We search 10 crystals that contain aluminium for a minimum direct gap of 4.07 eV, with a tolerance of 0.10 eV. Candidates are calculated one by one using r2SCAN+D3(BJ)-ATM in the unnamed code. Each candidate's mean atomic mass is already available. The table lists it.

```
candidate          mean atomic mass (u)
AlAgO2 (P6_3/mmc)                  41.7
AlAgS2 (P6_3/mmc)                  49.7
AlN (rock salt)                    20.5
LaAlO3 (R-3c)                      42.8
AlP (zinc blende)                  29.0
NaAlO2 (P4_12_12)                  20.5
ScAlO3 (R-3c)                      24.0
AlInAs2 (P3m1)                     72.9
AlBAs2 (P3m1)                      46.9
GaAlAs2 (P3m1)                     61.6
```

The search is guided by earlier results for crystals that contain aluminium: where the mean atomic mass is higher, the minimum direct gap is mostly smaller.

We start with GaAlAs2 and obtain a minimum direct gap of 1.34 eV.

This is too low, so the next candidate has a lower mean atomic mass: AlAgO2, with 41.7 u. It gives 3.03 eV.

A straight line through the last two results puts the target at a mean atomic mass of about 29.5 u. Of those left, AlP comes nearest (29.0 u), and it gives 4.00 eV.

The search ends with this crystal, which meets the target after three runs.